At which biaxial strain in the (001) plane does the mean nearest-neighbour distance of Ga3AlN4 (P-43m) reach 1.927 Å, within 0.001 Å? Calculations with r2SCAN+D3(BJ) in GPAW 26.7.0 answer this. Results can be obtained at -2, -1, 0, +1 and +2 % only.

At 0 %, the first calculation gives 1.916 Å. So far the value is too low. It is known that stretching a crystal usually moves its atoms apart. This points to +1 % as the next setting. The result is 1.922 Å. By a straight line through the last two results, the target lies at about +1.8 %. The nearest setting available is +2 %. There the result is 1.927 Å. This is within the tolerance. The search ends.